For Al3Pt5 (Pbam), the in-plane stress depends on biaxial strain in the (001) plane. The aim is a value of −3.13 GPa, within 0.60 GPa. The calculations are done with PBEsol in VASP 6.6.1. The settings at which a calculation may be performed are restricted to -2.4, -1.2, +1.2 and +2.4 %.

The search begins at +2.4 %. There the value is 5.47 GPa. So far the result was too high. It is known that more stretching needs more tensile stress. That pointed to −1.2 % as the next setting. The run gave −3.44 GPa.

The value is close enough to the target. No further runs are needed. For exactly −3.13 GPa, interpolation between the runs gives about −1.07 %.